Searching crystals that contain germanium for a wanted value of mean nearest-neighbour distance

The target was a mean nearest-neighbour distance of 1.8408 Å, with a tolerance of 0.0300 Å, and the candidates were 10 crystals that contain germanium. Each run used MS2 in VASP and covered a single candidate.

The table below listed the candidates with their mean atomic mass, which was known before the search began.

```
candidate   structure  mean atomic mass (u)
HfGeO4          I-4m2                    53
NbWSiGe          Pmm2                    94
Si3Ge5             Pm                    56
Si4GeSn2C5         Pm                    40
Ge5Pb3           P3m1                   123
SiGe6Sn5         P3m1                    88
SiGe2Pb         P-4m2                    95
Pt2SiGe          P4mm                   123
SiGe7            Cmm2                    67
SiGe3O8          Immm                    31
```

For crystals that contain germanium, earlier results indicated that a higher mean atomic mass mostly went with a larger mean nearest-neighbour distance. We used this to choose among the candidates.

1. For the first candidate, SiGe7, the calculation gave 2.4225 Å.
2. Being too high, the result led to the choice of SiGe3O8, a crystal with a lower mean atomic mass of 31 u, which yielded 1.8330 Å.

With 1.8330 Å, SiGe3O8 met the target of 1.8408 Å, after two runs.